Finding the strain along [0001] under uniaxial stress that gives Hf2TlC (P6_3/mmc) a target volume per atom

Using r2SCAN in GPAW, I searched for the strain along [0001] under uniaxial stress that gives Hf2TlC (P6_3/mmc) a volume per atom of 18.1 Å³, within 0.1 Å³. I can give results for -3, -1.5, 0, +1.5 and +3 % only, since these are the settings at which runs are possible.

My first run is at 0 % and yields 17.8 Å³. So far the result is too low, and stretching a crystal usually gives it more volume. I therefore tried +1.5 % next and got 17.9 Å³.

Drawing a straight line through the last two results, I expect the target at about +4.5 %. At +3 %, the nearest setting, I get 18.1 Å³. That is close enough to 18.1 Å³: +3 % gives 18.1 Å³. I needed three runs.

The following table gives every run from the steps above, listed in the order I ran them.

\begin{tabular}{lr}
\hline
strain (\%) & volume per atom (Å³) \\
\hline
0 & 17.8 \\
1.5 & 17.9 \\
3 & 18.1 \\
\hline
\end{tabular}